## Crystals of three elements: selecting by mean nearest-neighbour distance

Target: a mean nearest-neighbour distance of 2.6276 Å, within 0.0200 Å. Candidates: 12 crystals of three elements. Method: SevenNet-0 in SevenNet, one calculation at a time.

Known beforehand: the mean atomic mass of every candidate.

| candidate | mean atomic mass (u) |
|---|---|
| Ti2InN3 (P-3m1) | 42 |
| Mn3CdTe4 (R3m) | 98 |
| In2TeN (R-3m) | 93 |
| Al6Co2Ni (P-3m1) | 38 |
| Pd3RuSi8 (Pm-3m) | 54 |
| CuSbS2 (R-3m) | 62 |
| Ca2NF (R-3m) | 28 |
| Zr4WC5 (R-3m) | 61 |
| Ti2SO (Imm2) | 36 |
| LiPd2Sn2 (P4/nmm) | 91 |
| CuAgCl2 (P3m1) | 61 |
| Sn4SeS3 (Pm-3m) | 81 |

Among crystals of three elements, earlier results link the two properties. When the mean atomic mass is higher, the mean nearest-neighbour distance is mostly larger. The choice follows this. Pd3RuSi8 is calculated first. It gives 2.4446 Å. Too low. Next comes a crystal with a higher mean atomic mass, Sn4SeS3 (81 u). Result: 2.9523 Å. The last two results define a straight line. It meets the target near a mean atomic mass of 64 u. Closest left: CuSbS2, at 62 u, giving 2.6261 Å. That is close enough to 2.6276 Å. This crystal is the answer.